# Matching a chosen volume per atom within crystals of four elements

Runs with PBE in Quantum ESPRESSO are made on 14 crystals of four elements, one candidate at a time, to find one with a volume per atom of 12.62 Å³ to within 0.80 Å³. Known values of mean atomic mass for all candidates:

| candidate | structure | mean atomic mass (u) |
|---|---|---|
| LaYTa2O8 | P1 | 59.81 |
| ZnCdGe2P4 | I-4 | 55.87 |
| Cr2InBiO6 | R3 | 52.38 |
| NaLiNb2Se6 | R32 | 68.96 |
| LuYTi2O6 | P4/mmm | 45.56 |
| RbBiP2Se6 | P2_1 | 83.02 |
| ZnCdSeS | R3m | 72.21 |
| GaInSbAs | P3m1 | 95.31 |
| In2NiCu2Ag | P-6m2 | 87.22 |
| Sr3ZrHf2O9 | P4/mmm | 57.00 |
| ZrHfSiO6 | P3m1 | 43.75 |
| Al2Ga4Sb3P3 | Pmm2 | 65.92 |
| Sr2CuWS6 | Fm-3m | 61.50 |
| Ti2Nb3CrN6 | Cm | 42.54 |

Earlier results for crystals of four elements show that those with a higher mean atomic mass mostly have a larger volume per atom, which guides the choice here.

The first candidate is Sr3ZrHf2O9, and its volume per atom comes out as 14.33 Å³. Since that is too high, ZnCdGe2P4 is run next for its lower mean atomic mass (55.87 u). It gives 21.76 Å³. The result for ZnCdGe2P4 moved away from the target, against the rule of thumb, so mean atomic mass is not all that counts. The search goes on. As the result is above the target, the next candidate should have a lower mean atomic mass. Ti2Nb3CrN6, at 42.54 u, comes out at 10.11 Å³. A straight line through the last two results puts the target at a mean atomic mass of about 45.41 u. Of those left, LuYTi2O6 (45.56 u) is nearest, and it gives 11.56 Å³. As the result is below the target, the next candidate should have a higher mean atomic mass. Cr2InBiO6, at 52.38 u, comes out at 12.24 Å³. This crystal meets the target of 12.62 Å³, so no further candidates need checking.